# A target transverse speed of sound among crystals that contain phosphorus

Which of 9 crystals that contain phosphorus has a transverse speed of sound of 2.71 km/s, within 0.08 km/s? We calculate the transverse speed of sound for one candidate at a time with SevenNet-l3i5 in SevenNet. Each candidate's volume per atom, taken from earlier calculations:

```json
[
  {"candidate": "Al4In4Sb3AsP4 (Cm)", "volume per atom (Å³)": 27.297},
  {"candidate": "Mg2ZnSi2GeP6 (Cm)", "volume per atom (Å³)": 21.539},
  {"candidate": "Al3GaPN3 (Pm)", "volume per atom (Å³)": 12.761},
  {"candidate": "Ba2Sr2P2O (I4/mmm)", "volume per atom (Å³)": 28.787},
  {"candidate": "GaAlP2 (P4/mmm)", "volume per atom (Å³)": 16.348},
  {"candidate": "AlGa5PN5 (Cm)", "volume per atom (Å³)": 12.720},
  {"candidate": "B4BiP3 (Amm2)", "volume per atom (Å³)": 13.665},
  {"candidate": "In3SbAsP (Pmm2)", "volume per atom (Å³)": 30.657},
  {"candidate": "Al3As2P (Imm2)", "volume per atom (Å³)": 22.458}
]
```

For crystals that contain phosphorus, earlier results show that a larger volume per atom mostly goes with a lower transverse speed of sound. This guides the choice.

The first candidate is AlGa5PN5. Its transverse speed of sound comes out as 3.60 km/s. We need to come down, so we choose Mg2ZnSi2GeP6, whose volume per atom is larger, at 21.539 Å³. This gives 2.55 km/s. The value is too low. Next comes GaAlP2, whose volume per atom is smaller, at 16.348 Å³. It gives 3.30 km/s. No crystal was found. Judging by the results and the search rule, the wanted volume per atom lies between 16.348 Å³ and 21.539 Å³. Every untried candidate falls outside this window. The nearest value came from Mg2ZnSi2GeP6, with 2.55 km/s.